Screening crystals of space group Cm for a target band gap

Which of 10 crystals of space group Cm has a band gap of 3.81 eV, within 0.10 eV? We calculate the band gap one candidate at a time with evGW@r2SCAN in VASP. The crystal structures were relaxed beforehand with HSE06.

The table below gives the known mean atomic mass of every candidate.

```json
[
  {"candidate": "Mg4Te3S", "mean atomic mass (u)": 64.0},
  {"candidate": "Cd4SeS3", "mean atomic mass (u)": 78.1},
  {"candidate": "Cd4Te2SeS", "mean atomic mass (u)": 102.0},
  {"candidate": "LaY2Al3O9", "mean atomic mass (u)": 36.1},
  {"candidate": "LaY2Sc3O9", "mean atomic mass (u)": 39.7},
  {"candidate": "Cd4TeSeS2", "mean atomic mass (u)": 90.0},
  {"candidate": "Ta3NbO10", "mean atomic mass (u)": 56.8},
  {"candidate": "Mg2TeS", "mean atomic mass (u)": 52.1},
  {"candidate": "Mg4TeS3", "mean atomic mass (u)": 40.1},
  {"candidate": "AlCdAgTe3", "mean atomic mass (u)": 105.0}
]
```

In earlier results for crystals of space group Cm, candidates with a higher mean atomic mass were mostly those with a smaller band gap. This informs which one we try next.

Our first calculation, for Cd4TeSeS2, yields 1.56 eV. The value is too low, and Mg2TeS, having a lower mean atomic mass of 52.1 u, is therefore examined. It gives 3.79 eV. This crystal fits the search, and no further candidates need to be checked.